Which of 9 crystals of space group Pm has a Young's modulus of 38 GPa, within 6 GPa? We calculate the Young's modulus candidate by candidate with PET-OMat-S in UPET.

Earlier calculations give the volume per atom for every candidate, as the following table shows.

| candidate | volume per atom (Å³) |
|---|---|
| Mg2CdCuO4 | 13.23 |
| Fe4CoNi | 11.44 |
| Co3NiSi2Ge2 | 12.62 |
| Ag3Au2PdSn2 | 18.92 |
| Cd10Te3Se5S2 | 30.96 |
| Al2BAsN4 | 9.75 |
| CoPt3SiGe3 | 15.54 |
| MgZnCd2Te3Se | 32.33 |
| TaNbN2 | 11.69 |

Among crystals of space group Pm, a larger volume per atom has mostly gone together with a lower Young's modulus in earlier results, and the search makes use of this.

For Fe4CoNi, the first candidate, we obtain a Young's modulus of 194 GPa.

Too high. Next comes Ag3Au2PdSn2, with a larger volume per atom of 18.92 Å³. We obtain 53 GPa.

Since the result is too high, we go to a larger volume per atom: Cd10Te3Se5S2, at 30.96 Å³, gives 40 GPa.

We accept Cd10Te3Se5S2, which gives 40 GPa and thus meets the target after three runs.